Problem: 9 crystals that contain nickel are candidates for a density of states near the Fermi level of 0.423 states/eV per atom, within 0.009 states/eV per atom. We calculate them one by one with AM05 in Elk. Before these calculations, the crystal structures were relaxed with r2SCAN.

The candidates, with their known mean atomic mass:

| candidate | structure | mean atomic mass (u) |
|---|---|---|
| AlNi | Cmcm | 43 |
| In2Ni | P4/mmm | 96 |
| Al4CoNi3 | Pmmm | 43 |
| NiB | Cmcm | 35 |
| AlNi2 | P-3m1 | 48 |
| NiRuSi2 | P4/mmm | 54 |
| Al2Ni | CdI2 type | 38 |
| Ni2Ge | P6_3/mmc | 63 |
| NiAuSn2 | P-3m1 | 123 |

For crystals that contain nickel, earlier results show that those with a higher mean atomic mass mostly have a higher density of states near the Fermi level, so the choice follows mean atomic mass. The search begins with NiB, giving 0.290 states/eV per atom. The result is below the target, so we move to a higher mean atomic mass and take Ni2Ge, at 63 u. Result: 0.617 states/eV per atom. By a straight line through the last two points, the target needs a mean atomic mass near 46 u. AlNi2, with 48 u, is closest among the rest and yields 0.575 states/eV per atom. To bring the value down, we choose a lower mean atomic mass. Al2Ni has 38 u and gives 0.422 states/eV per atom. This is the one looked for. It agrees with 0.423 states/eV per atom within the tolerance.